This section describes a search among 11 crystals that contain nickel for a mean nearest-neighbour distance of 2.457 Å (tolerance 0.020 Å). Candidates were calculated sequentially with rSCAN in GPAW. The table below lists the candidates together with their mean atomic mass, which is known in advance.

<table>
<tr><th>candidate</th><th>structure</th><th>mean atomic mass (u)</th></tr>
<tr><td>LuNiBi</td><td>half-Heusler</td><td>148</td></tr>
<tr><td>InCoNi</td><td>P3m1</td><td>77</td></tr>
<tr><td>ScNiSb</td><td>half-Heusler</td><td>75</td></tr>
<tr><td>Ni3PdSi4</td><td>Pm</td><td>49</td></tr>
<tr><td>NiO</td><td>zinc blende</td><td>37</td></tr>
<tr><td>NiO</td><td>CsCl type</td><td>37</td></tr>
<tr><td>NiReP</td><td>half-Heusler</td><td>92</td></tr>
<tr><td>NiPt</td><td>CsCl type</td><td>127</td></tr>
<tr><td>NiReSb</td><td>half-Heusler</td><td>122</td></tr>
<tr><td>NiRuSi</td><td>half-Heusler</td><td>63</td></tr>
<tr><td>NiCu3</td><td>I4/mmm</td><td>62</td></tr>
</table>

Among crystals that contain nickel, a higher mean atomic mass has in earlier results mostly gone with a larger mean nearest-neighbour distance. The selection of candidates was guided accordingly. The calculation for ScNiSb, the first candidate, gives 2.629 Å. Being above the target, this result points to a lower mean atomic mass. Ni3PdSi4, with 49 u, was therefore calculated next and gives 2.300 Å. A straight line through the last two results puts the target at a mean atomic mass of about 61 u. Of the remaining candidates, NiCu3 comes closest (62 u), and it gives 2.497 Å. The search ended without success. Judging from the values already computed and from the rule by which candidates were chosen, a suitable crystal would have its mean atomic mass in the range 49 u to 62 u. No remaining candidate meets this condition. Of those calculated, NiCu3 came closest, at 2.497 Å.